# Finding the strain along [010] under uniaxial stress that gives CdSiGeSnO7 (P1) a chosen band gap

This section looks for the strain along [010] under uniaxial stress at which the band gap of CdSiGeSnO7 (P1) comes to 3.09 eV (to within 0.01 eV). The calculations use r2SCAN in GPAW. A run may be requested at -2.4, -1.2, 0, +1.2 and +2.4 %, but not at any other setting.

Starting at 0 %, we obtain 3.06 eV. This is below the target. With only one result, the direction is not yet known, so a second run at -2.4 % is needed. It yields 3.11 eV. Drawing a straight line through the last two results, we expect the target at about -1.4 %. The nearest setting we can use is -1.2 %. It gives 3.09 eV. This is within the tolerance of the target, and the search is complete.

Taken together, the runs form the table below, arranged in the order in which they were made.

```
strain (%)  band gap (eV)
0                    3.06
-2.4                 3.11
-1.2                 3.09
```